One candidate at a time, calculations with r2SCAN in VASP determine the cohesive energy until one of 10 crystals of two elements gives 4.9 eV/atom within 0.1 eV/atom. The calculations use crystal structures relaxed beforehand with another method, r2SCAN+rVV10.

The candidates and their known mean atomic masses are as follows.

| candidate | structure | mean atomic mass (u) |
|---|---|---|
| ZnS | Cmcm | 49 |
| BP | P6_3/mmc | 21 |
| PbS | P4/nmm | 120 |
| BN | Fmm2 | 12 |
| CO2 | Pbcn | 15 |
| BN | wurtzite | 12 |
| MgC2 | rutile | 16 |
| PbS | Cmcm | 120 |
| CO2 | rutile | 15 |
| PbO | P4/nmm | 112 |

The search relies on a trend from earlier results for crystals of two elements: where the mean atomic mass is higher, the cohesive energy is mostly lower.

The search starts with BN (wurtzite), whose cohesive energy comes out at 6.8 eV/atom.

Since the value lies above the target, the search picks PbO, whose mean atomic mass of 112 u is higher. It gives 4.0 eV/atom.

Since the value lies below the target, the search picks ZnS, whose mean atomic mass of 49 u is lower. It gives 2.8 eV/atom.

Contrary to the rule of thumb, the value for ZnS lies further from the target, so other factors besides the mean atomic mass play a part. Since the value lies below the target, the search picks CO2 (Pbcn), whose mean atomic mass of 15 u is lower. It gives 5.8 eV/atom.

The last two results, joined by a straight line, point to a mean atomic mass of about 25 u. BP (21 u) lies nearest and gives 4.9 eV/atom.

This crystal is the one the search looks for, so the search stops here.